## Crystals of space group P3m1: looking for a suitable Debye temperature

Among 9 crystals of space group P3m1, the aim was to find one whose Debye temperature is 554.1 K, give or take 10.0 K. Each candidate was calculated in turn with PET-OMat-S, using UPET.

Here are the candidates with their mean atomic mass, which we already know:

| candidate | mean atomic mass (u) |
|---|---|
| ZrTiRuN3 | 47.0 |
| Mg3HgSeS3 | 56.1 |
| MgCd2Se2S | 73.2 |
| Al3NiCu | 40.6 |
| Co2NCl | 41.8 |
| FePdPt | 119.1 |
| Al3Bi2As | 95.6 |
| Ti3Al2Mo3C4 | 44.5 |
| CrWP2 | 74.4 |

I chose candidates with one trend in mind: in earlier results for crystals of space group P3m1, those with a higher mean atomic mass tend to have a lower Debye temperature.

First up was Co2NCl, at 332.4 K. The value falls short, which calls for a lower mean atomic mass. Al3NiCu, with 40.6 u, gave 553.8 K. This crystal fits the target, so no further candidates needed checking.